In this example we ask at which pressure the lattice parameter a of Si4SnC5 (P3m1) reaches 3.160 Å, within 0.003 Å. We answer the question with calculations using GFN1-xTB in tblite. It should be kept in mind that runs are possible at 0, 1.5, 3 and 6 GPa and at no other settings.

To begin with, we try 3 GPa, and the result is 3.169 Å.

Our result is too high, and we use what is known to decide the next step. As pressure usually shortens the lattice parameters, the appropriate setting is 6 GPa. With it we obtain 3.155 Å.

No available setting gives a result within the tolerance. The neighbouring settings 3 GPa and 6 GPa give results on either side of the target of 3.160 Å, yet both miss it. Of these, 6 GPa comes closest, with 3.155 Å. Interpolating linearly between them, we would expect the target at about 4.9 GPa.